# Screening crystals of space group R3m by minimum optical phonon frequency

Which of 10 crystals of space group R3m has a minimum optical phonon frequency of 153.65 cm⁻¹, within 5.00 cm⁻¹? To find out, I calculated the minimum optical phonon frequency of the candidates one at a time with PBE in VASP. The mean atomic mass is already known for every candidate and is listed below:

```json
[
  {"candidate": "TaNbMo3", "mean atomic mass (u)": 112.3},
  {"candidate": "ZnS", "mean atomic mass (u)": 48.7},
  {"candidate": "In4AsP2N", "mean atomic mass (u)": 76.3},
  {"candidate": "Hg4Te3Se", "mean atomic mass (u)": 158.0},
  {"candidate": "In5As2P3", "mean atomic mass (u)": 81.7},
  {"candidate": "MgGeN2", "mean atomic mass (u)": 31.2},
  {"candidate": "AlIn4As5", "mean atomic mass (u)": 86.1},
  {"candidate": "InAuTeSe", "mean atomic mass (u)": 129.6},
  {"candidate": "Zn5SeS4", "mean atomic mass (u)": 53.4},
  {"candidate": "MgCd4Se5", "mean atomic mass (u)": 86.9}
]
```

Among crystals of space group R3m, a higher mean atomic mass has mostly gone together with a lower minimum optical phonon frequency in earlier results, and this guided the search.

I began with Hg4Te3Se, whose minimum optical phonon frequency came out as 16.69 cm⁻¹. As the value was too low, I moved to ZnS, whose mean atomic mass of 48.7 u is lower. It gave 42.62 cm⁻¹. That is too low, so I took a crystal with a lower mean atomic mass next: MgGeN2, with a mean atomic mass of 31.2 u. It gave 154.02 cm⁻¹. The search can stop here, as this crystal matches the target value, 153.65 cm⁻¹.